The pressure at which HfCo2Si2 (I4/mmm) reaches the mean nearest-neighbour distance I was after

For HfCo2Si2 (I4/mmm), I searched for the pressure that sets its mean nearest-neighbour distance to 2.309 Å, within 0.001 Å, using LDA in Quantum ESPRESSO 7.5. Only the following settings could be computed: 0, 2, 4 and 6 GPa.

I started at 0 GPa and got 2.321 Å.

So far the value was too high. It is well established that pressure usually brings the atoms closer together, so the next setting to try was 4 GPa, and it gave 2.309 Å. That result lies within the tolerance, so two runs were all it took.